## Screening of crystals of space group P4/nmm for a given minimum optical phonon frequency

Calculations with PBE in CP2K 2026.2 are used to find which of 11 crystals of space group P4/nmm has a minimum optical phonon frequency of 93.1 cm⁻¹ to within 3.0 cm⁻¹, treating one candidate at a time.

Values of the volume per atom from earlier calculations are available for all candidates and are collected below.

```
candidate	volume per atom (Å³)
HfSiSe	18.184
PtSi	14.819
LuClO	19.371
LaRuSi	21.842
PdIrGe	16.122
BaAl2	29.805
WSiAs	15.663
PdSi	14.600
ZrCoP2	14.391
CdPtPb	24.562
LaPdBiSb	27.409
```

Earlier results for crystals of space group P4/nmm show that those with a larger volume per atom mostly have a lower minimum optical phonon frequency. This guides the choice of candidates.

1. The first calculation concerns LuClO. Its minimum optical phonon frequency comes out at 23.8 cm⁻¹.
2. As the value is too low, a candidate with a smaller volume per atom is selected, namely ZrCoP2, with 14.391 Å³. Its result is 97.5 cm⁻¹.
3. The straight line defined by the two most recent results reaches the target at a volume per atom near 14.688 Å³. Accordingly, PdSi is calculated next, its volume per atom of 14.600 Å³ being the closest among those left. The result is 125.2 cm⁻¹.
4. Against the expected tendency, PdSi takes the result further from the target. The volume per atom evidently does not determine the outcome alone, and the search goes on. As the value is too high, a candidate with a larger volume per atom is selected, namely HfSiSe, with 18.184 Å³. Its result is 91.3 cm⁻¹.

This lies within the tolerance, and the crystal is accordingly the one being looked for.